Question: at which strain along [001] under uniaxial stress does the band gap of SiGe3O8 (C2/m) reach 2.36 eV, within 0.01 eV? Calculations with WC in FLEUR MaX-R8.1 answer it. All crystal structures had been relaxed with another method, r2SCAN, before these runs. We can run at -2.4, -1.6, -0.8 and 0 % only.

The first run, at 0 %, gives 2.34 eV.
The opening run took the outermost setting and fell short of the target. This leaves a single direction open. Moving to -0.8 % gives 2.36 eV.
That is close enough to the target of 2.36 eV, and the search stops after two runs.